Which of 13 bismuth-doped crystals had a change in volume per atom of 1.479 %, within 0.200 %? We calculated one candidate after another with SevenNet-l3i5 in SevenNet.

The distance to the site's neighbours of each candidate was known from earlier calculations:

<table>
<tr><th>candidate</th><th>crystal structure</th><th>defect</th><th>mean distance to neighbours (Å)</th></tr>
<tr><td>Ta2NbWC4</td><td>P3m1</td><td>Bi-doped, cell of 32 atoms</td><td>2.452</td></tr>
<tr><td>Si2Ge3Sn</td><td>P3m1</td><td>Bi-doped, cell of 24 atoms</td><td>2.697</td></tr>
<tr><td>SiGe3</td><td>R-3m</td><td>Bi-doped, +1% biaxial strain in the (0001) plane, cell of 32 atoms</td><td>2.727</td></tr>
<tr><td>Si3Sn3N8</td><td>P-6</td><td>Bi-doped, cell of 28 atoms</td><td>2.163</td></tr>
<tr><td>SrMg2FeH8</td><td>P-3m1</td><td>Bi-doped, cell of 36 atoms</td><td>2.212</td></tr>
<tr><td>MnSnO3</td><td>R3c</td><td>Bi-doped, cell of 40 atoms</td><td>2.320</td></tr>
<tr><td>Cd3Hg2Te5</td><td>R3m</td><td>Bi-doped, cell of 30 atoms</td><td>3.061</td></tr>
<tr><td>PtIrSi2</td><td>Pmn2_1</td><td>Bi-doped, cell of 32 atoms</td><td>2.846</td></tr>
<tr><td>Mg2Cd2Te3Se</td><td>R3m</td><td>Bi-doped, cell of 32 atoms</td><td>2.858</td></tr>
<tr><td>Hf3N4</td><td>I-43d</td><td>Bi-doped, cell of 28 atoms</td><td>2.462</td></tr>
<tr><td>Ru3PbO8</td><td>C2/m</td><td>Bi-doped, cell of 24 atoms</td><td>2.228</td></tr>
<tr><td>Si2GeSn</td><td>P3m1</td><td>Bi-doped, cell of 36 atoms</td><td>2.703</td></tr>
<tr><td>HfNbCN</td><td>R3m</td><td>Bi-doped, cell of 28 atoms</td><td>2.466</td></tr>
</table>

The choice was guided by earlier results for bismuth-doped crystals: a larger distance to the site's neighbours mostly went with a smaller change in volume per atom.

The change in volume per atom of Bi-doped Si3Sn3N8, the first candidate, was 5.154 %. The value exceeded the target, so we moved to a larger distance to the site's neighbours and took Bi-doped PtIrSi2 (2.846 Å), which gave 3.085 %. This was too high, so the next candidate had a larger distance to the site's neighbours: Bi-doped Cd3Hg2Te5, at 3.061 Å. It gave 1.381 %. This was the crystal being looked for, and the search ended there.